## Biaxial strain in the (0001) plane required for a target mean nearest-neighbour distance in CoIrRu (P3m1)

The question is which biaxial strain in the (0001) plane brings the mean nearest-neighbour distance of CoIrRu (P3m1) to 2.6047 Å, with a tolerance of 0.0010 Å. It is answered with SevenNet-l3i5 calculations in SevenNet 0.13.0. The available settings are limited to -2.25, -1.5, -0.75 and 0 %.

The search begins at 0 %, which gives 2.6331 Å. The next run uses -0.75 % and gives 2.6329 Å. It was chosen because the value so far is too high and stretching a crystal usually moves its atoms apart. The last step went the right way but not far enough, so the next run is at -2.25 %. It gives 2.6046 Å. This is within the tolerance, and the search ends here.

Runs described in this section are collected below in the order they were carried out.

| strain (%) | mean nearest-neighbour distance (Å) |
|---|---|
| 0 | 2.6331 |
| -0.75 | 2.6329 |
| -2.25 | 2.6046 |